### Which thickness of a film with (110) faces gives Ge2N2O (Cmc2_1) the wanted electron affinity

The target was an electron affinity of 4.612 eV for Ge2N2O (Cmc2_1), within 0.010 eV, reached by varying the thickness of a film with (110) faces. The calculations used LDA in SIESTA. The crystal structures had been relaxed with r2SCAN before these calculations. Runs were possible only at 4.9, 9.8, 14.8 and 19.7 Å.

The first run, at 19.7 Å, gave 4.586 eV. Since the opening run sat at the edge of the available settings and came out too low, only one direction was left to search. 14.8 Å followed and returned 4.614 eV. The tolerance was met at this point, and the search for 4.612 eV was complete.